The task is to find, among 11 crystals of space group P3m1, a crystal with a density of 6.6 g/cm³. The tolerance is 0.1 g/cm³. The calculations use rev-vdW-DF2 in CP2K, one candidate at a time.

The following table gives one known value per candidate, the mean atomic mass.

| candidate | mean atomic mass (u) |
|---|---|
| W2SeS3 | 90 |
| In3GeSbSe7 | 91 |
| NbWSe2S2 | 83 |
| Si5Ge2C5 | 29 |
| ZrNbSnS6 | 55 |
| TiWTe2S2 | 92 |
| Mo2SeS3 | 61 |
| NbSi3SnC3 | 41 |
| NbWTe2S2 | 99 |
| AlGe2SbTe5 | 104 |
| CdHgS2 | 94 |

Within crystals of space group P3m1, crystals with a higher mean atomic mass mostly show a higher density. This comes from earlier results. It guides which candidate we try.

The search begins with W2SeS3, which gives 8.0 g/cm³. The value is too high. We therefore choose a crystal with a lower mean atomic mass. That crystal is Mo2SeS3, with 61 u. It gives 5.4 g/cm³. A linear estimate from the last two results points to a mean atomic mass of about 74 u. The closest remaining candidate is NbWSe2S2, with 83 u. Its result is 6.8 g/cm³. The search ends here without a match. The results so far, together with the rule that guided the search, place the wanted mean atomic mass between 61 u and 83 u. None of the untried candidates has a mean atomic mass in that range. The closest result was that of NbWSe2S2, at 6.8 g/cm³.